Task: determine the biaxial strain in the (010) plane for which the density of NbWMoS6 (Cm) equals 5.595 g/cm³ to within 0.030 g/cm³, using r2SCAN+D3(BJ) calculations in VASP. Calculations can only be run at the following settings: -3, -1.5, 0, +1.5 and +3 %.

Run 1 at 0 %: 5.731 g/cm³.

At present the value is too high. It is known that stretching a crystal usually lowers its density, so the search moves to +1.5 %. This gives 5.582 g/cm³.

The result agrees with the target of 5.595 g/cm³ within the tolerance, so no further runs are needed.

Exactly 5.595 g/cm³ corresponds, by interpolation, to about +1.37 %.